The biaxial strain in the (001) plane that gives Ru3WO8 (Pmmm) a chosen density

The density of Ru3WO8 (Pmmm) should come to 7.817 g/cm³, within 0.009 g/cm³. The biaxial strain in the (001) plane that achieves this is sought with r2SCAN in VASP. The available settings are -0.5, 0, +0.5 and +1 %, and nothing in between can be run.

Starting at 0 % yields 7.938 g/cm³. So far the result is too high, and stretching a crystal usually lowers its density. That points to +1 %, which gives 7.822 g/cm³. That is within the tolerance of the target, so the search ends.